Suppose we need the minimum direct gap of YSc2InN4 (R3m) to be 1.516 eV, to within 0.008 eV. At which biaxial strain in the (0001) plane does that happen? Calculations with PBE in VASP can tell us. In this tutorial, the only settings we can run are -0.75, 0, +0.75 and +1.5 %.

To begin, a run at 0 % yields 1.565 eV. Since the result is too high and a single run cannot show the direction, we try +0.75 % next, which gives 1.617 eV. Using a straight line through the two latest results, the estimate is about -0.71 %. The closest setting we can use is -0.75 %, and it yields 1.511 eV. Here the result matches the target of 1.516 eV within the tolerance, and the search ends.